Finding the biaxial strain in the (100) plane that gives TiO2 (Pnma) a chosen maximum zone-centre phonon frequency without LO shift

This section looks for the biaxial strain in the (100) plane at which the maximum zone-centre phonon frequency without LO shift of TiO2 (Pnma) comes to 813 cm⁻¹ (to within 2 cm⁻¹). The calculations use PBEsol in the unnamed code. A run may be requested at -1.2, 0, +1.2 and +2.4 %, but not at any other setting.

A first calculation at 0 % yields 837 cm⁻¹. That is too high, and one run does not show which way to go, so a second run is made at +1.2 %. It gives 826 cm⁻¹. A linear estimate from the last two runs puts the target at roughly +2.6 %. We therefore run at +2.4 %, the closest available setting, and obtain 814 cm⁻¹. The value lies inside the tolerance, so the search finishes with three runs.